Finding the right number of layers for a chosen minimum direct gap in Sn2SeS3 (Pm)

At which number of layers does the minimum direct gap of Sn2SeS3 (Pm) reach 0.952 eV, within 0.020 eV? Calculations with PBEsol+D3(BJ) in GPAW can answer this. The crystal structures were relaxed beforehand with a different method, PBE+D3(BJ). Runs were possible at a fixed set of settings only. These were 1, 2, 3 and 4 layers.

We start at 1 layer. The result is 1.141 eV.
The search began at an extreme setting. The result came out too high. Only settings on one side can bring it down, so 3 layers is next. The new value is 0.905 eV.
The runs at 1 layer and 3 layers bracket the target. The next run is at 2 layers, between them. The result is 0.964 eV.
That meets the target of 0.952 eV, so the search is over.

Below is a list of every run, from first to last.

| layers | minimum direct gap (eV) |
|---|---|
| 1 | 1.141 |
| 3 | 0.905 |
| 2 | 0.964 |